Picking one of the crystals that contain zinc by its formation energy

The aim is to find, among 16 crystals that contain zinc, one with a formation energy of -1.36 eV/atom, to within 0.07 eV/atom. Candidates are calculated one after another with MACE-MPA-0, using MACE.

Here are the mean nearest-neighbour distances of all candidates, taken from earlier calculations.

<table>
<tr><th>candidate</th><th>structure</th><th>mean nearest-neighbour distance (Å)</th></tr>
<tr><td>Zn2TeSe</td><td>P3m1</td><td>2.5411</td></tr>
<tr><td>Mg2ZnCd2O5</td><td>Cm</td><td>2.0369</td></tr>
<tr><td>Zn2InPN4</td><td>I-4</td><td>1.8356</td></tr>
<tr><td>Zr3Zn</td><td>P6_3/mmc</td><td>2.9719</td></tr>
<tr><td>Zn2BeSeS2</td><td>P3m1</td><td>2.2540</td></tr>
<tr><td>Zn8Ag7Au</td><td>Pm-3m</td><td>2.7506</td></tr>
<tr><td>MgZnCdO3</td><td>Imm2</td><td>2.0401</td></tr>
<tr><td>EuZnCdP2</td><td>P3m1</td><td>2.6429</td></tr>
<tr><td>CdZnS2</td><td>Ima2</td><td>2.4125</td></tr>
<tr><td>ZnCu</td><td>CsCl type</td><td>2.5665</td></tr>
<tr><td>Zn2CdO3</td><td>P3m1</td><td>2.0442</td></tr>
<tr><td>ZnHg2Se3</td><td>P3m1</td><td>2.6045</td></tr>
<tr><td>MgZnCdSnO4</td><td>Pmmm</td><td>2.3192</td></tr>
<tr><td>Zn2SeS</td><td>Ima2</td><td>2.3950</td></tr>
<tr><td>ZnSnO2</td><td>P4/mmm</td><td>2.2970</td></tr>
<tr><td>Zn3Se2S</td><td>P-3m1</td><td>2.6240</td></tr>
</table>

In previous results for crystals that contain zinc, the formation energy is mostly higher when the mean nearest-neighbour distance is larger. That trend guides which candidate to try. Candidate 1 is EuZnCdP2. The calculation gives -0.66 eV/atom. Above the target. Next is Zn2BeSeS2, with a mean nearest-neighbour distance of 2.2540 Å, which is smaller. The calculation gives -0.79 eV/atom. The result is too high. We move to a crystal with a smaller mean nearest-neighbour distance, Mg2ZnCd2O5 (2.0369 Å), which gives -1.86 eV/atom. Through the last two results a straight line suggests a mean nearest-neighbour distance near 2.1383 Å. Zn2CdO3, at 2.0442 Å, is the nearest of the remaining candidates and gives -1.39 eV/atom. That matches the target -1.36 eV/atom within the tolerance, and the search ends after four runs.